# Protocol: setting the lattice parameter c of MoSe2 (R3m) through the share of Se replaced by S

For MoSe2 (R3m), the share of Se replaced by S is to be found at which the lattice parameter c comes to 6.245 Å ± 0.020 Å. Each setting is calculated with PBE+D3(BJ) in VASP 6.6.1. We can perform runs at 0, 16.7, 66.7, 83.3 and 100 %, but at no other settings.

At 16.7 %, the starting point, the calculation gives 6.558 Å.

This is too high. One run does not show which way to move, so a second run is made at 83.3 %. It gives 6.325 Å.

The last step went the right way but not far enough, so the next run is at 100 %, further on. It gives 6.256 Å.

The result lies close enough to the target of 6.245 Å, and the search stops after three runs.

The following table gathers the runs described so far, listed in the sequence in which they were performed.

| share replaced (%) | c (Å) |
|---|---|
| 16.7 | 6.558 |
| 83.3 | 6.325 |
| 100 | 6.256 |